Adjusting the minimum direct gap of GeO2 (rutile) by varying the thickness of a film with (100) faces

The question is at which thickness of a film with (100) faces the minimum direct gap of GeO2 (rutile) reaches 2.361 eV, within 0.030 eV. Calculations with LDA in GPAW provide the answer. The underlying structures are those obtained from an earlier relaxation with r2SCAN. Only the settings 4.4, 6.6, 8.9 and 11.1 Å can be examined, as the runs are restricted to these values.

Starting at 11.1 Å, the calculation gives 2.046 eV.

With the first run placed at one end of the range of settings and its result too low, the remaining candidates all lay on one side, and the following run, at 6.6 Å, gave 2.379 eV.

This lies within the tolerance, and the search ended there.